CuAsF4 (Cmmm): adjusting pressure to reach a given mean nearest-neighbour distance

Using VASP at the PBEsol level, we searched for the pressure giving CuAsF4 (Cmmm) a mean nearest-neighbour distance of 2.0537 Å, within 0.0050 Å. Calculations can only be run at the following settings: 0, 3, 6 and 9 GPa.

A first calculation at 0 GPa yields 2.0824 Å. At this stage the value is too high. Given that pressure usually brings the atoms closer together, the next setting is 6 GPa, at 2.0196 Å. The last two points, joined by a straight line, meet the target at about 2.7 GPa. We used 3 GPa, the nearest setting, which gives 2.0531 Å. That meets the tolerance, and the search finishes after three runs.